Here we search 12 crystals that contain scandium for one with a band gap of 2.67 eV, with a tolerance of 0.10 eV. Each step is an LDA calculation in VASP 6.6.1 for a single candidate.

Here is the mean nearest-neighbour distance for each candidate, as found in earlier calculations.

| candidate | structure | mean nearest-neighbour distance (Å) |
|---|---|---|
| ScAuO2 | P6_3/mmc | 2.0331 |
| Sc5InN6 | P-3m1 | 2.2247 |
| Sc2AlN3 | P-3m1 | 2.1385 |
| ScAlN2 | Imma | 2.0944 |
| ScTiO3 | R3c | 1.9766 |
| ScGa3 | Cu3Au type | 2.8278 |
| Sc6In2CN | Fm-3m | 2.3862 |
| Sc3In2N5 | I4/mmm | 2.2190 |
| ScGaO3 | R32 | 1.9776 |
| ScSn2BiO6 | P4/mmm | 2.1650 |
| Ca2ScTaO6 | Fm-3m | 2.1274 |
| Sc2InN3 | I4/mmm | 2.1990 |

Earlier results for crystals that contain scandium show that those with a larger mean nearest-neighbour distance mostly have a smaller band gap. We can use this to guide our choice.

Our first calculation is for ScAlN2, with a result of 0.66 eV. We are below the target, so we go to ScGaO3, whose mean nearest-neighbour distance of 1.9776 Å is smaller. This gives 4.02 eV. If the mean nearest-neighbour distance and the result were linked by a straight line, the target would sit at about 2.0245 Å. We choose ScAuO2, whose mean nearest-neighbour distance of 2.0331 Å is closest, and get 1.77 eV. The search is now finished, and it has not found the crystal we were after. From the rule behind the search and the values computed so far, the mean nearest-neighbour distance should fall between 1.9776 Å and 2.0331 Å. Checking the remaining candidates shows that none of them is in this range. The nearest result came from ScAuO2, at 1.77 eV.